**Search over strain along [110] under uniaxial stress for a target volume per atom in Ag (fcc)**

Task: find the strain along [110] under uniaxial stress at which the volume per atom of Ag (fcc) reaches 16.91 Å³, within 0.02 Å³. Calculations use EAM in LAMMPS. No settings other than -3, -1.5, 0, +1.5 and +3 % can be run.

The first run, at 0 %, gives 17.10 Å³. Status: the value is too high. It is known that stretching a crystal usually gives it more volume. Setting -1.5 % lies on the side this indicates, and its result is 17.02 Å³. Fitting a straight line to the last two results puts the target near -3.6 %. A run at -3 %, the nearest available setting, yields 16.92 Å³. This agrees with the target within tolerance, which ends the search.